The aim is to find the share of Cd replaced by Zn at which Cd4TeSe2S (Pmm2) reaches a maximum zone-centre vibration frequency of 405 cm⁻¹, to within 1 cm⁻¹. We use Stillinger-Weber calculations, run in LAMMPS. Calculations are only available at the following settings: 25, 50, 75 and 100 %.

Our first run is at 75 % and gives 423 cm⁻¹. The result is too high, and with just one run the direction is unclear. We therefore try 100 %, which gives 429 cm⁻¹. Since the last step made things worse, the next run is on the other side, at 50 %, and it gives 416 cm⁻¹. A linear estimate based on the last two runs gives about 8 %. The closest available choice is 25 %, which yields 405 cm⁻¹. With that, the result is within the tolerance and the search is done.